### Picking a crystal from the crystals that contain selenium by its effective electron mass

Goal: among 8 crystals that contain selenium, one with an effective electron mass of 0.20 mₑ, within 0.01 mₑ. I run rSCAN in VASP on the candidates one after the other.

I collected the minimum direct gap of the candidates from earlier calculations:

```
candidate     structure  minimum direct gap (eV)
MgZnSeS            P3m1                      2.5
ZnCd4Se5          I-4m2                      1.1
ZnSe        zinc blende                      1.8
Cd4HgSe5          I-4m2                      0.6
Zn5TeSeS3          Imm2                      1.7
ZrHfPb2Se6           Cm                      1.6
CaZnSe2            P3m1                      1.8
Cd5Se4S             R3m                      1.0
```

For crystals that contain selenium, earlier results suggest that when the minimum direct gap is larger, the effective electron mass is mostly larger as well. That guides my next pick.

Starting with ZnCd4Se5, I get an effective electron mass of 0.10 mₑ.

Below target. Next candidate: Zn5TeSeS3, minimum direct gap 1.7 eV, which is larger. It gives 0.16 mₑ.

Too low. I moved to ZnSe, whose minimum direct gap is larger (1.8 eV), and got 0.12 mₑ.

I expected ZnSe to come closer, but it moved away. The minimum direct gap does not tell the whole story. To bring the value up I chose MgZnSeS, whose minimum direct gap of 2.5 eV is larger. Its result is 0.21 mₑ.

Close enough to 0.20 mₑ. This is the one.